We want to find the share of Ge replaced by C at which SiGe (zinc blende) has a shear modulus of 46.8 GPa, to within 1.0 GPa, using PET-OMAD-S calculations in UPET 0.3.1. Calculations are available only at the following settings: 0, 25, 50, 75 and 100 %.

A first calculation at 25 % yields 49.4 GPa. Being above the target, this result calls for a second run to find the trend. At 75 % we obtain 104.8 GPa. The result moved the wrong way, so the next run lies on the other side, at 0 %, and gives 46.3 GPa. Since this agrees with 46.8 GPa within the tolerance, the search is complete after three runs. If exactly 46.8 GPa is wanted, interpolation between the runs suggests about 4.0 %.